Target: a volume per atom of 13.395 Å³ for Ca2SiO4 (P2_1/c), to within 0.010 Å³. Variable: strain along [100] under uniaxial stress. Calculations: MACE-MPA-0+D3(BJ), MACE. Calculations are available only at -4.5, -3, -1.5 and 0 %.

The search begins at -3 % with a result of 13.470 Å³.

The result is too high. The next setting, -4.5 %, was taken on the side indicated by the fact that stretching a crystal usually gives it more volume. It gave 13.396 Å³.

This satisfies the tolerance for the target value 13.395 Å³, and the search ends after two runs.